Calculations with LDA, performed in SIESTA, are used to locate the share of P replaced by C at which Al5GaAs2P4 (Cm) has a maximum gap near the Fermi level of 0.767 eV, within 0.030 eV. Before these calculations, the structures were relaxed with a different method, r2SCAN. Within this study, a crystal can be computed at 0, 8.33, 12.5 and 25 % only.

An initial run is made at 12.5 %, and it gives 1.299 eV.
Because the value is above the target and its trend is not yet known, the next run is placed at 0 %. It gives 1.477 eV.
The last step went the wrong way, so the next run is at 25 %, on the other side. It gives 0.779 eV.
This meets the target within the tolerance, and three runs were needed in all.

Taken together, the runs described above are set out in the table that follows, in chronological order.

```
share replaced (%)  max. gap near the Fermi level (eV)
12.5                                             1.299
0                                                1.477
25                                               0.779
```